### Target in-plane stress of HfN (rock salt): scan over biaxial strain in the (001) plane

The question was at which biaxial strain in the (001) plane the in-plane stress of HfN (rock salt) would come to -24.7 GPa, with a tolerance of 2.0 GPa. Calculations with r2SCAN in VASP were used to answer it. Runs could be carried out only at -3, -1.5, +1.5 and +3 %.

The first run, at -1.5 %, gave -11.7 GPa. The result was too high, and it is known that more stretching needs more tensile stress. The search therefore moved to -3 %, which gave -25.8 GPa. This met the requirement, and no further runs were made.